### Screening of crystals of two elements for a target elastic constant C11

The 11 candidates are crystals of two elements, and the aim is an elastic constant C11 of 387.56 GPa within 10.00 GPa. Calculations use PBE in GPAW, one candidate per run.

Values of volume per atom from earlier calculations are given for each candidate in the table below.

```
candidate           volume per atom (Å³)
LiIn (CsCl type)                    19.5
MgCd3 (P-6m2)                       22.2
RuGe (CsCl type)                    14.0
Li3Bi (P6_3/mmc)                    21.3
InAu (CsCl type)                    21.4
LaSn3 (Cu3Au type)                  27.9
Ge5C3 (P-43m)                       14.9
Li2La (P6/mmm)                      26.8
GeSe (rock salt)                    22.6
NbIr3 (Cu3Au type)                  15.0
Si7C (P-43m)                        17.6
```

The choice was guided by earlier results for crystals of two elements: where the volume per atom is larger, the elastic constant C11 is mostly lower.

A first calculation, for Si7C, gives 178.35 GPa. Too low. Next comes RuGe, whose volume per atom is smaller (14.0 Å³). Result: 391.05 GPa. This crystal matches the target, so the search is stopped. Total: two runs.